I searched for the pressure at which the mean nearest-neighbour distance of Si2Ge2SnC (P3m1) comes to 2.1954 Å, with a tolerance of 0.0010 Å, running LDA in CP2K 2026.2. Runs are only possible at 0, 2, 4 and 8 GPa, so I'll stick to those.

First I tried 0 GPa. That gives 2.2045 Å.

The current value is too high. I went to 2 GPa because pressure usually brings the atoms closer together, and that run returned 2.1949 Å.

This is close enough to 2.1954 Å, so no further runs were needed.

For exactly 2.1954 Å, interpolation between the runs gives about 1.90 GPa.